In this exercise, the share of Mo replaced by Re is varied until the density of states near the Fermi level of Mo2SbS2 (P2_1/m) lies within 0.007 states/eV per atom of 0.360 states/eV per atom. The density of states near the Fermi level is calculated with PBE in CP2K. For this exercise, the available settings are limited to 0, 25, 50, 75 and 100 %.

At 75 %, the first run gives 0.441 states/eV per atom. Next, to find out which way to move from a value that is too high, we run at 25 %: 0.355 states/eV per atom. This result lies within the tolerance, and the search ends here.